Using optB88-vdW in VASP, the minimum direct gap of BaZrAl2O6 (P4/mmm) is calculated at several values of the pressure until it comes to 2.242 eV, within 0.008 eV. Possible runs are restricted to the settings 0, 5, 10 and 20 GPa.

Starting at 0 GPa, the value comes out as 2.160 eV.

Next run: 10 GPa, which gives 2.215 eV. It was chosen because the first run used a setting at one end of the range and gave too low a value, so all remaining candidates lie on one side.

The change went the right way, so we go on to 20 GPa. The result is 2.257 eV.

Settings 10 GPa and 20 GPa are neighbours, and their results bracket 2.242 eV. Neither is close enough. The nearest result comes from 20 GPa (2.257 eV). Linear interpolation puts the target near 16.4 GPa.